Calculations with HSE06@PBE, run in GPAW, are used to find the biaxial strain in the (001) plane at which Al5As4P (I-4) has a minimum direct gap of 2.01 eV to within 0.03 eV. Each structure had first been relaxed with PBEsol. Only the following settings can be calculated: -4.5, -3, -1.5 and 0 %.

Starting at 0 % gives 2.56 eV. An extreme setting was tried first and gave too high a value. The remaining options all lie on one side, so −1.5 % comes next: 2.39 eV.

From the last two runs, a linear estimate places the target at roughly −4.9 %. The run at −4.5 %, the nearest setting, yields 2.02 eV. The result is close enough to the target, and no further runs are needed.

The complete set of runs, listed in the order performed, is as follows.

| strain (%) | minimum direct gap (eV) |
|---|---|
| 0 | 2.56 |
| −1.5 | 2.39 |
| −4.5 | 2.02 |